Which of the crystals of space group P2/m reaches the target formation energy

Using rev-vdW-DF2 in VASP, we calculate the formation energy of 15 crystals of space group P2/m one by one until one reaches −0.785 eV/atom within 0.020 eV/atom. For every candidate, we know the mean atomic mass in advance, as the table shows.

```
candidate	mean atomic mass (u)
HfCrTe2S2	91.6
WGeSe4	95.4
NbPtTe2Se2	116.9
TaMoSe4	98.8
PtMoS4	69.9
HfVTe2S2	91.5
ZrMoSe4	83.8
TaMoSe2S2	83.2
NbReTe2Se2	115.4
Pt2Se3S	109.9
ZnCdH4O4	24.6
HfNbTe2Se2	114.1
CdPbI4	137.9
HfSnTe2S2	102.8
TaV2ReS8	60.5
```

The search draws on earlier results for crystals of space group P2/m, in which the formation energy is mostly higher where the mean atomic mass is higher. The search starts with HfVTe2S2 and yields −0.888 eV/atom. Too low. The next candidate, HfSnTe2S2, has a higher mean atomic mass (102.8 u) and yields −0.698 eV/atom. A linear estimate from the last two results suggests a mean atomic mass of about 97.6 u. Among those left, TaMoSe4 is nearest, at 98.8 u. Its result is −0.624 eV/atom. With TaMoSe4, the value moves away from the target despite the rule of thumb. The mean atomic mass is thus not the only factor, and we go on. Since the value lies above the target, we choose a lower mean atomic mass and calculate HfCrTe2S2 (91.6 u), which gives −0.784 eV/atom. That matches the target of −0.785 eV/atom, and the search stops after four runs.